Search for the share of Mg replaced by Cd that yields a target lattice parameter a in MgO (rock salt)

A target lattice parameter a of 4.449 Å for MgO (rock salt), within 0.030 Å, is approached by varying the share of Mg replaced by Cd, with each run computed using PBE in Quantum ESPRESSO. Only the settings 0, 25, 50, 75 and 100 % were accessible to the calculations.

The first run, at 75 %, gives 4.676 Å.

As this value lies above the target and the direction of change is not yet known, a second run is performed at 100 %, giving 4.764 Å.

A linear estimate from the last two runs places the target near 11 %, so the closest available setting, 0 %, is used next and yields 4.250 Å.

Linear estimation based on the last two runs gives a setting of about 39 %. The run at 50 %, the closest available, results in 4.570 Å.

A straight line through the last two runs reaches the target at about 31 %. The nearest available setting, 25 %, gives 4.435 Å.

The tolerance is therefore satisfied, and the search was completed after five runs.